For SnS2 (P6_3mc), we want a band gap of 1.58 eV (within 0.02 eV) and ask which number of layers gives it. Calculations with PBE+D3(BJ) in VASP 6.6.1 were used to find out. The calculations could be done at 1, 2, 3 and 4 layers only.

At 4 layers, the result is 1.27 eV. The value from the first run, at the extreme setting, was too low. With only one direction left to go, we moved on to 3 layers. This run gave 1.35 eV. We moved in the right direction, just not far enough. Going on to 2 layers gives 1.45 eV. Since the last step helped but did not reach the target, we continued to 1 layer, which gives 1.57 eV. We stopped here, since this result is within the tolerance. In total the search took four runs.